**Which biaxial strain in the (001) plane puts the density of SnSe (rock salt) where we want it**

At what biaxial strain in the (001) plane does SnSe (rock salt) reach a density of 6.08 g/cm³, to within 0.01 g/cm³? Calculations with rev-vdW-DF2 in VASP 6.6.1 can settle this. Only the following settings are available for the runs: -0.75, 0, +0.75 and +1.5 %.

Starting at 0 %, the run gives 6.00 g/cm³. The value so far is too low. Since stretching a crystal usually lowers its density, the next setting to try is −0.75 %, and that gives 6.08 g/cm³. The result is within the tolerance around the target, which ends the search after two runs.